Runs with HSE06@PBE in GPAW were made to find the thickness of a film with (001) faces at which SnO2 (Fd-3m) had an electron affinity of 4.84 eV, within 0.01 eV. These calculations started from structures that had already been relaxed with r2SCAN. Runs were possible only at the following settings: 4.5, 6.7, 9 and 11.2 Å.

Starting at 4.5 Å, the calculated value was 4.78 eV. The first run sat at one end of the range of settings and fell short of the target. With settings left on one side only, 9 Å was chosen next. It gave 4.88 eV. Because the target lay between the results for 4.5 Å and 9 Å, the search continued at 6.7 Å. This gave 4.84 eV. With the result within the tolerance around the target of 4.84 eV, the search was complete after three runs.

All runs were recorded in the following table in the sequence in which they were made.

\begin{tabular}{lr}
\hline
thickness (Å) & electron affinity (eV) \\
\hline
4.5 & 4.78 \\
9 & 4.88 \\
6.7 & 4.84 \\
\hline
\end{tabular}